Using PET-MAD-S 1.6 in UPET 0.3.1, we search 10 crystals that contain sulfur for one with a volume per atom of 21.0 Å³, allowing a deviation of 0.5 Å³. Candidates are calculated one at a time.

The table below lists the mean atomic mass of each candidate, which is already known.

```
candidate           mean atomic mass (u)
Zn4CdTe2S3 (R3m)                   72.53
GaW4S8 (F-43m)                     81.66
Mg7Te5SeS (Cm)                     65.65
Ta2InSnS4 (P-6m2)                  90.46
Zn3Hg2SeS4 (I-4m2)                 80.45
TiCu4S4 (I-42m)                    47.81
Sn4Se3S (Pmmm)                     92.98
ScGeBiTe2S2 (Pmm2)                 92.27
MgCu3Se2S2 (P3m1)                  54.63
Zn5Se2S3 (R3m)                     58.10
```

The choice of candidate is guided by earlier results for crystals that contain sulfur, in which a higher mean atomic mass mostly came with a larger volume per atom.

1. The search starts with TiCu4S4, which gives 17.2 Å³.
2. Too low. The next choice is Zn5Se2S3, with a higher mean atomic mass of 58.10 u, and it yields 20.8 Å³.

Since this is close enough to 21.0 Å³, we have found the crystal and stop here after two runs.